The question for Zr2Mo3Sn2C3 (P3m1) is at which pressure its volume per atom reaches 16.91 Å³, within 0.07 Å³. We answer it with PET-OMAD-S calculations in UPET 0.3.1. We can run the calculation at 0, 3, 6 and 12 GPa, but not at settings between these values.

The first run, at 0 GPa, gives 17.65 Å³.

Our current value was too high. Physics helps here: pressure lowers the volume per atom. That fixes the side of the next setting, 6 GPa, and the run there gave 16.91 Å³. That meets the target of 16.91 Å³ within the tolerance, which ends the search after two runs.